To find out which biaxial strain in the (001) plane brought the volume per atom of YCd4PO4 (P4/mmm) to 16.97 Å³ (within 0.03 Å³), I did a series of calculations in the unnamed code with r2SCAN. Runs were possible at 0, +0.8, +1.6 and +2.4 % and at no other settings.

At 0 %, the first result was 16.43 Å³.

With the result too low, I used the fact that stretching a crystal usually gives it more volume to pick the side of the next step. +0.8 % gave 16.60 Å³.

From a linear estimate based on the last two runs, the target lay at about +2.54 %. I used +2.4 %, the nearest setting available, and got 16.96 Å³.

Since that was close enough to 16.97 Å³, no further runs were needed.

For reference, these were all the runs, in the order they were done:

```
strain (%)  volume per atom (Å³)
0                          16.43
0.8                        16.60
2.4                        16.96
```